### Matching a target formation energy across crystals of four elements

We search 12 crystals of four elements for a formation energy of -1.14 eV/atom within 0.10 eV/atom, calculating each candidate separately with PBEsol in the unnamed plane-wave code. Earlier calculations give the volume per atom of each candidate, listed below.

```
candidate           volume per atom (Å³)
AlGaIn3Sb5 (R3m)                   32.29
TiRuPb2O6 (P4/mmm)                 12.02
ScGa4In3O12 (C2/m)                 11.41
HfTa3Se7O (Pmm2)                   22.50
Hf2TiMoO8 (Pm)                     10.75
Hf2Ti3NbN6 (Cm)                    10.26
ZrTi2TaN4 (C2/m)                   10.22
KScHf2O6 (I-42m)                   12.50
Cd4Te2SeS (P2/m)                   23.94
AlCd2AgO4 (I-42m)                  14.20
KLaZr2Se6 (P4/mmm)                 27.54
K2Ag8Te3Se3 (Pmm2)                 24.44
```

For crystals of four elements, earlier results link a larger volume per atom to a higher formation energy in most cases, and the choice of the next candidate follows this trend.

We start with Hf2TiMoO8, whose formation energy comes out as -2.93 eV/atom. Too low, so we choose K2Ag8Te3Se3, whose volume per atom is larger at 24.44 Å³. Its result is -0.27 eV/atom. From a straight line through the last two points, the target lies at a volume per atom near 19.96 Å³. The nearest remaining crystal, HfTa3Se7O at 22.50 Å³, returns -0.92 eV/atom. To bring the value down, the next candidate is AlCd2AgO4, with a smaller volume per atom of 14.20 Å³. It gives -1.43 eV/atom. The search ends without a match. The results so far and the rule that guides the search indicate that the wanted crystal should have a volume per atom between 14.20 Å³ and 22.50 Å³, but no untried candidate falls in that range. The closest result is that of HfTa3Se7O, at -0.92 eV/atom.